# Crystals of space group Cm: which one has the wanted minimum direct gap

We look for a minimum direct gap of 1.91 eV, within 0.09 eV, among 12 crystals of space group Cm. One crystal is calculated at a time. The method is PBEsol, and the program is VASP. The table below lists the volume per atom of each candidate. These values come from earlier calculations.

```
candidate    volume per atom (Å³)
ScGa2In3N6                  13.86
Ta2Nb4O15                   12.73
Al2Ga3InP6                  21.03
In8AsP7                     25.89
ScGa2In3P6                  23.57
Mg2GeS2O2                   15.13
Sb2As2Te3S3                 26.00
Ta3NbO10                    13.80
Mg5PbSe4S2                  26.58
ScGa2In3As6                 26.27
Zr2HfTiO8                   13.39
Al6SbAsP4                   22.13
```

Among crystals of space group Cm, a larger volume per atom usually goes with a smaller minimum direct gap. The search uses this to pick the next candidate. The search starts with Zr2HfTiO8. The result is 3.07 eV. This lies above the target. Next is Al2Ga3InP6, whose volume per atom is larger, at 21.03 Å³. Its result is 1.29 eV. The value is too low. The next crystal, Mg2GeS2O2, has a smaller volume per atom of 15.13 Å³. The result is 1.04 eV. This goes against the rule of thumb. Mg2GeS2O2 moved the result away from the target. Factors other than the volume per atom play a part. As the result is too low, Ta3NbO10 is calculated next, its volume per atom of 13.80 Å³ being smaller. It yields 1.88 eV. This crystal reaches 1.91 eV within the tolerance. The search stops here.